## Tuning the uniaxial stress of TiSi2 (Cmcm) by varying the strain along [010] under uniaxial stress

Here it is shown how the strain along [010] under uniaxial stress can be found at which the uniaxial stress of TiSi2 (Cmcm) equals -2.5 GPa to within 0.2 GPa. Each run is a calculation with PET-OMat-S in UPET. Calculations can be run only at the following settings: -1.5, -0.75, +0.75 and +1.5 %.

At +1.5 %, the first run gives 2.5 GPa. A value that is too high has been obtained. As more stretching needs more tensile stress, the next run is made at +0.75 %. This run yields 1.4 GPa.

A linear estimate from the last two runs puts the target at about -1.91 %. Since the nearest setting that can be used is -1.5 %, the next run is made there. It gives -2.4 GPa. The target is therefore met within the tolerance, and the search ends here after three runs.